**Search of crystals that contain gallium for a given Debye temperature**

Among 13 crystals that contain gallium, one with a Debye temperature of 479.9 K, within 20.0 K, is sought. Candidates are calculated one at a time with PBEsol in the unnamed code.

Earlier calculations give the following values of volume per atom for the candidates:

```
candidate,structure,volume per atom (Å³)
Ga3InTe2S4,Cm,26.7
GaCuO2,R-3m,10.9
LuGaIn2O6,P-6m2,12.8
Li3AlGa2O6,C2/m,8.6
AlGa2AsP2,Imm2,21.0
Ga2InP3,P6_3mc,21.8
GaNi7P2,I4/mmm,11.3
GaCu2BSe4,I-4,18.9
GaAuSnS4,I-4,22.9
Al2Ga4As3P3,P3m1,21.4
AlGa2In3As6,C222,25.3
Sc5GaN6,P-3m1,10.8
LiGaTe2,I-42d,29.3
```

Among crystals that contain gallium, those with a larger volume per atom have mostly had a lower Debye temperature in earlier results, and the choice of candidates follows this.

First candidate: Li3AlGa2O6, giving 707.0 K. The result is too high, so GaCu2BSe4 follows, with a larger volume per atom of 18.9 Å³. It yields 324.9 K. A straight line through the last two points calls for a volume per atom of about 14.7 Å³. LuGaIn2O6, whose volume per atom is 12.8 Å³, comes nearest and gives 393.8 K. Too low. Next is Sc5GaN6, whose volume per atom is smaller at 10.8 Å³, giving 797.7 K. The last two results, joined by a straight line, reach the target at a volume per atom of about 12.4 Å³. Of the remaining crystals, GaNi7P2 with 11.3 Å³ is closest. It gives 478.4 K. The result is within the tolerance, and this crystal is the one sought.